We want the Fermi velocity of Ti2CN (R-3m) to be 6.32 ×10⁵ m/s, give or take 0.01 ×10⁵ m/s. The setting we change is the pressure. Each run is a PBEsol calculation in the unnamed code. The calculations can be done at 0, 2.5, 5, 7.5 and 10 GPa. No other settings are available.

Our first setting is 0 GPa. It gives 6.14 ×10⁵ m/s. Since the first setting was at the end of the list and gave a value that is too low, the remaining settings all lie on one side. We take 2.5 GPa. The result is 6.19 ×10⁵ m/s.

Draw a straight line through the last two results. It hits the target near 9.0 GPa. We run at 10 GPa, the closest setting we have, and get 6.33 ×10⁵ m/s. That is within the tolerance, so the search stops here.

All the runs above are gathered in the next table. The order is the order in which they were run.

| pressure (GPa) | mean Fermi velocity (×10⁵ m/s) |
|---|---|
| 0 | 6.14 |
| 2.5 | 6.19 |
| 10 | 6.33 |